# Adjustment of biaxial strain in the (001) plane to set the band gap of BaSrHfTiO6 (Pmmm)

Problem: find the biaxial strain in the (001) plane at which the band gap of BaSrHfTiO6 (Pmmm) reaches 2.284 eV within 0.007 eV. The band gap is calculated with PBE in VASP. Only the settings -0.5, 0, +0.5 and +1 % can be computed.

A first calculation at +0.5 % returns 2.265 eV. The value falls short of the target, and the direction of the dependence is not yet known. A second run at 0 % gives 2.300 eV. Between the neighbouring settings 0 % and +0.5 % the result passes 2.284 eV, yet both results lie outside the tolerance. The best available setting is 0 %, giving 2.300 eV. A linear estimate puts the target at roughly +0.23 %.